Biaxial strain in the (0001) plane at which GaSe (P6_3/mmc) attains the wanted minimum direct gap

At which biaxial strain in the (0001) plane does the minimum direct gap of GaSe (P6_3/mmc) come to 0.693 eV, within 0.030 eV? This is answered by PBE+D3(BJ) calculations carried out in ABINIT. Calculations can be carried out only at -0.8, 0, +0.8 and +1.6 %.

The calculation at 0 % yields 0.870 eV.

Too high. A second run at +0.8 % is needed to establish the direction and gives 0.687 eV. The target of 0.693 eV is thus met within the tolerance, and the search is concluded after two runs.